Screening crystals that contain gallium by lattice thermal conductivity at 300 K

Which of 8 crystals that contain gallium has a lattice thermal conductivity at 300 K of 15 W/(m K), within 1 W/(m K)? Candidates are calculated one at a time, using PBEsol in the unnamed plane-wave code.

Each candidate has a Debye temperature from earlier calculations. These are listed below.

\begin{tabular}{lrr}
\hline
candidate & structure & elastic Debye temperature (K) \\
\hline
GaCuHg2Se4 & I-4 & 195.65 \\
AlGa2In2Sb5 & I-4m2 & 229.44 \\
AlGa2In2As5 & I-4m2 & 293.03 \\
AlGa2In2P5 & I-4m2 & 373.39 \\
Ga2In5Sb7 & R3m & 205.48 \\
Ga2InN3 & Imm2 & 511.59 \\
AlGa3InAs5 & R3m & 312.14 \\
Al2GaInSb4 & P3m1 & 241.30 \\
\hline
\end{tabular}

Earlier results cover crystals that contain gallium. In these, the lattice thermal conductivity at 300 K is mostly higher where the Debye temperature is higher. The search uses this as a guide.

The first candidate is AlGa3InAs5. Its lattice thermal conductivity at 300 K comes out at 17 W/(m K). The result exceeds the target. So the search moves to a lower Debye temperature, picking AlGa2In2As5 (293.03 K). The result is 15 W/(m K). This is the crystal that was looked for. The search took two runs.